The lattice parameter a of YScAlN3 (Imm2) as a function of the pressure

The question here is which pressure brings the lattice parameter a of YScAlN3 (Imm2) to 3.141 Å within 0.003 Å, and we address it with PBEsol in VASP 6.6.1. Only the settings 0, 4, 8 and 12 GPa were available for the calculations, and any answer must be drawn from them.

The first run, at 12 GPa, gives 3.090 Å. The value so far was too low. Because pressure usually shortens the lattice parameters, the next run used 4 GPa, which gave 3.123 Å. The straight line through the two latest points crosses the target at about -0.4 GPa, and the nearest available setting, 0 GPa, yields 3.142 Å. This lies within the tolerance, so the search ends here.